## Finding a crystal with a chosen effective electron mass among crystals of space group Pm

The task is to pick from 15 crystals of space group Pm the one whose effective electron mass comes within 0.02 mₑ of 0.29 mₑ. Calculations with PBEsol in SIESTA 5.4.2 are run for one candidate at a time. The crystal structures used here had been relaxed beforehand with another method, r2SCAN.

Earlier calculations give the band gap of each candidate, as listed in the table below.

| candidate | band gap (eV) |
|---|---|
| MgZnCd2Te4 | 1.0 |
| Y3AlN4 | 1.8 |
| ZrSi3Ge2N8 | 2.4 |
| MgSiGeSnN4 | 0.8 |
| Cs3RbPb4Br12 | 2.8 |
| Si3Ge2SnN8 | 2.6 |
| NaLiHf4Bi2O12 | 3.4 |
| Al6Sb5P | 0.6 |
| AlIn3N4 | 0.4 |
| HfSi3Ge2N8 | 2.6 |
| Al6Sb4AsP | 0.6 |
| Si3Ge2PbN8 | 1.6 |
| Al6As5P | 1.3 |
| Zn3Cd3Te4Se2 | 0.4 |
| Sc2AlIn3N6 | 1.7 |

To guide the choice, we use what earlier results for crystals of space group Pm show, namely that a larger band gap usually comes with a larger effective electron mass.

Beginning with Cs3RbPb4Br12, we find 0.63 mₑ. Since the result is too high, we choose Al6As5P, whose band gap of 1.3 eV is smaller. The calculation gives 0.30 mₑ. This crystal is therefore the one we were looking for.